At which share of Ge replaced by Ti does the shear modulus of Ge2N2O (Cmc2_1) come to 54 GPa, within 1 GPa? Runs with HSE06 in the unnamed plane-wave code were made to find out. Runs were possible only at the following settings: 25, 50, 75 and 100 %.

The first run, at 100 %, gave 33 GPa. After the first run at an extreme setting gave a value that was too low, the search was limited to settings on one side. The result for 50 % was 44 GPa. The last two runs, joined by a straight line, met the target near 5 %. The next run used 25 %, as near as was available, and gave 54 GPa. The result fell within the tolerance, and no further runs were needed.